For CrC (WC type), the Fermi velocity should reach 3.74 ×10⁵ m/s, within 0.02 ×10⁵ m/s. The biaxial strain in the (0001) plane needed is found with PW91 in GPAW. Calculations are available only at -3, -2, -1 and 0 %.

The first result, at 0 %, is 3.60 ×10⁵ m/s.

Too low at the end of the range: the first run leaves only one side to search. Running −2 % next gives 3.87 ×10⁵ m/s.

A straight line through the last two runs reaches the target at about −1.0 %. The nearest available setting, −1 %, gives 3.73 ×10⁵ m/s.

This meets the target of 3.74 ×10⁵ m/s within the tolerance after three runs.